# The pressure that gives W2SeS3 (P3m1) a chosen mean nearest-neighbour distance

At which pressure does the mean nearest-neighbour distance of W2SeS3 (P3m1) reach 2.425 Å? A deviation of 0.001 Å is allowed. The runs use PBE+D3(BJ) in VASP. The settings at which a calculation may be performed are restricted to 0, 1.5, 3 and 4.5 GPa.

The first result is 2.430 Å. It comes from the run at 0 GPa. So far the result was too high. It is known that pressure usually brings the atoms closer together. That pointed to 1.5 GPa as the next setting. The run gave 2.425 Å. The target is met within the tolerance. That ends the search after two runs.